The target was a lattice parameter a of 3.936 Å, within 0.002 Å, for Al2AsP (R3m), to be reached by choosing the pressure. The calculations were done with PET-MAD-S 1.6 in UPET. Runs were possible only at 0, 0.5, 1, 1.5 and 2 GPa.

The first run, at 2 GPa, gave 3.910 Å.
The last value was too low. The next setting, 1 GPa, was taken from the side indicated by the fact that pressure usually shortens the lattice parameters, and the run gave 3.926 Å.
A straight line through the last two runs reached the target at about 0.38 GPa. The nearest available setting was 0.5 GPa, which gave 3.935 Å.
That value was close enough to 3.936 Å, and the search stopped there, having taken three runs.